The band gap of ScAlIn2O6 (R3) as a function of strain along [1-100] under uniaxial stress

Calculations with PBEsol, run in VASP, were set up to find the strain along [1-100] under uniaxial stress at which the band gap of ScAlIn2O6 (R3) reached 2.442 eV, give or take 0.006 eV. Only a fixed set of settings was available for the simulations: 0, +1, +2 and +3 %.

Starting at 0 %, the calculation returned 2.553 eV. The first run had used the setting at one end of the range, and its value came out too high. That left only settings on one side, so the next run used +2 %, which gave 2.483 eV. Drawing a straight line through the two latest results suggested about +3.2 %. The nearest setting, +3 %, gave 2.442 eV. That settled it. The result lay within the tolerance, and three runs had been enough.

The following table gathers the runs described so far, from first to last.

```
strain (%)  band gap (eV)
0                   2.553
2                   2.483
3                   2.442
```